Among 12 films with (10-10) faces, one is to be found whose ionisation energy equals 6.080 eV within a tolerance of 0.050 eV. The candidates are calculated one after another, with PBE+D3 in CP2K 2026.2. The crystal structures had been relaxed with PBE before these calculations were made. The table below lists the band gap of the candidates, taken from earlier calculations.

```
candidate	crystal structure	film	band gap (eV)
GaInBiI(10-10)	P6_3mc	13.2 Å	0.307
Zn3Te2O(10-10)	–	11 Å, O at the surface	0.583
ZnS(10-10)	wurtzite	13.3 Å	2.173
SiC(10-10)	wurtzite	5.4 Å, H-capped	3.580
Al4InN5(10-10)	–	14 Å, In at the surface	0.751
AlN(10-10)	–	14 Å, Al at the surface	2.688
MgZnO2(10-10)	R-3m	4.4 Å	0.848
MgTe(10-10)	wurtzite	16.0 Å	2.284
CdS(10-10)	wurtzite	10.9 Å	1.463
Zn3Te2S(10-10)	–	11 Å, S at the surface	1.233
Al3Ga3Sb3As2P(10-10)	P31m	6.3 Å	0.400
GaAs(10-10)	wurtzite	14.1 Å	0.653
```

Earlier results for films with (10-10) faces show that those with a larger band gap mostly have a higher ionisation energy. This is used to guide the choice of the next candidate.

The first candidate is Al3Ga3Sb3As2P(10-10), and its ionisation energy is found to be 4.947 eV.

The value lies below the target. A candidate with a larger band gap is therefore needed, and ZnS(10-10), with 2.173 eV, is calculated, giving 6.054 eV.

Since the target of 6.080 eV is met within the tolerance, this crystal is taken as the answer.